We sought, among 15 crystals of space group P-3m1 that contain phosphorus, a crystal with a density of 3.546 g/cm³ to within 0.200 g/cm³. Candidates were calculated one after another with PBEsol using SIESTA. Below, each candidate is listed together with its known mean atomic mass.

| candidate | mean atomic mass (u) |
|---|---|
| NaLi2LaP2 | 39.62 |
| HfNbP2 | 83.34 |
| Cu3Bi2PS6 | 69.33 |
| Y2PTe2Se | 90.49 |
| V4AsPC2 | 41.71 |
| Au3Bi2PS6 | 102.68 |
| BaZn2P2 | 66.01 |
| CaCd2P2 | 65.37 |
| Na3Bi2PS6 | 59.19 |
| NaAg2Au2P4 | 84.06 |
| BaCd2P2 | 84.82 |
| HfCu2P2 | 73.51 |
| SnP | 74.84 |
| SrCd2P2 | 74.88 |
| Ag3Bi2PS6 | 80.41 |

The choice of candidates was guided by earlier results for crystals of space group P-3m1 that contain phosphorus, in which a higher mean atomic mass mostly goes with a higher density.

The first candidate, HfCu2P2, gives a density of 8.154 g/cm³. The value lies above the target. The next candidate, NaLi2LaP2, has a lower mean atomic mass of 39.62 u and gives 3.491 g/cm³. The result lies within the tolerance, and this crystal is therefore the one sought.